# Finding the biaxial strain in the (0001) plane at which NiTe2 (CdI2 type) reaches a given minimum optical phonon frequency

At which biaxial strain in the (0001) plane does the minimum optical phonon frequency of NiTe2 (CdI2 type) reach 79 cm⁻¹, within 1 cm⁻¹? Calculations with PBE+D3(BJ) in VASP answer this. Runs are available only at -2, -1, 0, +1 and +2 %.

The run at 0 % comes first and gives 83 cm⁻¹. This exceeds the target, but a single run cannot show the direction. At +1 %, the second run yields 79 cm⁻¹. The result is within tolerance, which ends the search after two runs.